Tuning the minimum direct gap of LaGaO3 (Imma) by varying the strain along [001] under uniaxial stress

The task is to find the strain along [001] under uniaxial stress at which LaGaO3 (Imma) has a minimum direct gap of 3.20 eV, within 0.01 eV. The calculations are carried out with PBE in VASP. Calculations can only be run at the following settings: -1.5, -0.75, 0, +0.75 and +1.5 %.

A first run at 0 % yields 3.33 eV. That value is too high, but a single run does not show in which direction to move. A second run at -1.5 % gives 3.45 eV. A straight line through the last two runs reaches the target at about +1.62 %. The nearest available setting is +1.5 %, which gives 3.20 eV. This result is close enough to the target, so no further runs are needed.